### Screening crystals of space group P-3m1 for a set band gap

Which of 10 crystals of space group P-3m1 has a band gap of 2.377 eV, within 0.080 eV? We calculate the band gap with PBEsol in FLEUR MaX-R8.1, one candidate at a time. The atomic positions and cell shapes were relaxed in advance, using PBE. We already know the mean atomic mass of all candidates, as the following table shows.

| candidate | mean atomic mass (u) |
|---|---|
| Nb8C7N | 52.58 |
| Y2PTe2O | 80.00 |
| Ga2O3 | 37.49 |
| SrMg2As2 | 57.21 |
| SrMg2Bi2 | 110.84 |
| SrMg2Sb2 | 75.95 |
| GeSn2 | 103.35 |
| Mg2CdAg3 | 80.77 |
| CaMg2As2 | 47.71 |
| Gd2SO2 | 75.71 |

Earlier results for crystals of space group P-3m1 show that those with a higher mean atomic mass mostly have a smaller band gap. We use this to guide the choice among the candidates. Our first calculation is for CaMg2As2, with a result of 1.209 eV. That is too low, so next we take a crystal with a lower mean atomic mass: Ga2O3, whose mean atomic mass is 37.49 u. It gives 2.400 eV. This crystal matches the target of 2.377 eV, so the search ends after two runs.